### Matching a wanted density among crystals that contain nickel

Among 11 crystals that contain nickel, we look for one with a density of 5.95 g/cm³, within 0.30 g/cm³. The density is calculated with MACE-MPA-0 in MACE 0.3.16 for one candidate after another.

Before any calculation, we already know the mean atomic mass of each candidate, as listed below.

\begin{tabular}{lr}
\hline
candidate & mean atomic mass (u) \\
\hline
Ni12Sn3Sb (Pmm2) & 73.89 \\
FeNi4Pt2 (R-3m) & 97.25 \\
NiAg11Sn3Sb (Pm) & 107.70 \\
Fe3Co3NiPd2 (P31m) & 68.43 \\
TiAlNiRu (P4mm) & 58.65 \\
MnFeNiPdPt4 (Amm2) & 132.03 \\
Y2MnCo2Ni (Pmma) & 68.22 \\
Al2Ni2CuRu (P-4m2) & 55.99 \\
Ni2PtRuSi2Ge2 (Pm) & 76.87 \\
Fe3Co2Ni6Pt (Pm) & 69.39 \\
NiGe (zinc blende) & 65.66 \\
\hline
\end{tabular}

To choose the next candidate, we use a trend seen in earlier results for crystals that contain nickel: where the mean atomic mass is higher, the density is mostly higher as well. The first candidate is TiAlNiRu, and its density comes out as 7.20 g/cm³. The result is above the target. We therefore try Al2Ni2CuRu, with a lower mean atomic mass of 55.99 u, and obtain 6.03 g/cm³. This crystal meets the requirement, which completes the search.